### Identifying a crystal with a target formation energy among crystals that contain arsenic

Which of 14 crystals that contain arsenic has a formation energy of −1.24 eV/atom, within 0.05 eV/atom? We calculated the formation energy with PBE in the unnamed plane-wave code, one candidate at a time.

As a starting point, the table below lists the volume per atom of each candidate as obtained in earlier calculations.

```
candidate    structure  volume per atom (Å³)
AlIn2SbAs2        Imm2                 29.62
Ta2SbAsO8         Pnn2                 13.92
In2AsO5            P-1                 13.93
NiOs3Sb3As5         Pm                 19.03
YCd4AsO4        P4/mmm                 17.40
Ca3ZrAs2C        P-6m2                 24.55
AlGaSbAs           R3m                 26.67
AlIn2As2N         Imm2                 21.87
Al2InAsP2         P3m1                 23.51
Nb2AsP            Imm2                 16.85
In4SbAs2P           Cm                 30.41
SnAs2H5CI3        Amm2                 29.70
Al5Sb2As3          R3m                 26.07
GaCoCuAs        Pmn2_1                 14.25
```

Earlier results establish a tendency within crystals that contain arsenic: those with a larger volume per atom mostly have a higher formation energy. The candidates were chosen with this in mind.

The first candidate, AlIn2SbAs2, gives a formation energy of −0.22 eV/atom.

The value lies above the target. The next candidate, AlIn2As2N, has a smaller volume per atom of 21.87 Å³ and gives −0.13 eV/atom.

The result for AlIn2As2N runs counter to the rule of thumb, and the volume per atom therefore cannot be the only consideration. Since the result is too high, Ta2SbAsO8, whose volume per atom is smaller at 13.92 Å³, was calculated next, giving −2.17 eV/atom.

A straight line through the two most recent results meets the target at a volume per atom near 17.54 Å³. The nearest remaining candidate, YCd4AsO4 with 17.40 Å³, gives −1.24 eV/atom.

As this value matches the target within the tolerance, the search ends with this crystal, after four runs in total.